The question is which strain along [100] under uniaxial stress brings the volume per atom of RbKCl2 (P4/mmm) to 35.32 Å³, within 0.01 Å³. Calculations with MACE-MPA-0 in MACE answer it. The available settings are 0, +0.5, +1 and +1.5 %. No others can be run.

Starting at 0 % yields 35.10 Å³. The value so far is too low. It is known that stretching a crystal usually gives it more volume. This points to +0.5 %. The run there gave 35.17 Å³.

A straight line through the last two runs reaches the target near +1.57 %. The nearest available setting is +1.5 %. It gives 35.32 Å³. The value falls inside the tolerance. The search took three runs in all.